For LiInO (P4/mmm), we look for the biaxial strain in the (001) plane that gives a mean nearest-neighbour distance of 2.1710 Å, to within 0.0010 Å. Each run is an r2SCAN calculation in the unnamed code. The choice is restricted to 0, +0.5, +1 and +1.5 %, since these are the only settings at which a run can be made.

The search opens with a run at 0 %, which gives 2.1519 Å. So far the value is too low. Physics gives a clear hint here: stretching a crystal usually moves its atoms apart. Following that hint, we move to +1 % and obtain 2.1646 Å. The last two points, joined by a straight line, reach the target at about +1.50 %. At +1.5 %, the nearest setting, the result is 2.1709 Å. This is within the tolerance, and the search ends here after three runs.